# InTe (single layer): adjusting share of Te replaced by S to reach a chosen mean nearest-neighbour distance

This search fixes the share of Te replaced by S for which InTe (single layer) reaches a mean nearest-neighbour distance of 2.525 Å, give or take 0.010 Å. Calculations: PET-OMAD-S, UPET 0.3.1. The setup allows runs at 0, 16.7, 50, 83.3 and 100 % and at no other settings.

The run at 50 % gives 2.607 Å. Too high so far, and the direction is unclear from a single run. We add a run at 16.7 %: 2.724 Å.

A straight line through the last two runs reaches the target at about 73 %. The nearest available setting is 83.3 %, and it gives 2.552 Å. Drawing a straight line through the last two points puts the target near 94 %. At 100 %, the nearest option, we obtain 2.522 Å. The value is close enough to 2.525 Å, so the search closes after four runs.